Search over biaxial strain in the (110) plane for a chosen band gap of Be2C (antifluorite)

Question: at which biaxial strain in the (110) plane does the band gap of Be2C (antifluorite) reach 1.003 eV, within 0.008 eV? I answer it with PBEsol calculations in VASP. I can only run the calculations at 0, +0.8, +1.6 and +2.4 %.

The first setting I try is 0 %. Result: 1.064 eV. My first run was at one end of the range of settings, and its value came out too high. That leaves only settings on one side, so I ran +1.6 % next. It gives 0.948 eV. The linear estimate from the last two runs is about +0.84 %. Nearest setting available: +0.8 %. Result: 1.004 eV. This is close enough to 1.003 eV, and the search ends.